## Searching among crystals that contain lanthanum for a target Young's modulus

Among 9 crystals that contain lanthanum, the aim is to find one with a Young's modulus of 40 GPa, within 5 GPa, calculating one candidate at a time with SevenNet-0+D3(BJ) in SevenNet.

The table below lists the formation energy of each candidate, taken from earlier calculations.

| candidate | structure | formation energy (eV/atom) |
|---|---|---|
| Li6LaYSb4 | P2/m | −0.898 |
| La2AlGaO6 | R-3 | −3.138 |
| Li6LaYAs4 | P2/m | −1.072 |
| La3GdPt4Bi4 | P-43m | −1.019 |
| LaScAl2O6 | P2_1/c | −3.213 |
| Li6LaYP4 | P2/m | −1.074 |
| Li6LaYBi4 | P2/m | −0.750 |
| KLaZr2O6 | P4/mmm | −3.243 |
| La2LuTaO7 | Cmmm | −3.397 |

As earlier results for crystals that contain lanthanum show, those with a higher formation energy tend to have a lower Young's modulus, which serves as a guide in choosing candidates.

For Li6LaYP4, the first candidate, the Young's modulus comes out as 95 GPa.

Too high a result points to a higher formation energy, and Li6LaYSb4, at −0.898 eV/atom, is calculated next, yielding 56 GPa.

According to a linear estimate from the last two results, the target lies at a formation energy of about −0.826 eV/atom. Among those left, Li6LaYBi4 is nearest (−0.750 eV/atom) and gives 42 GPa.

With this result inside the tolerance, the search among crystals ends after three runs.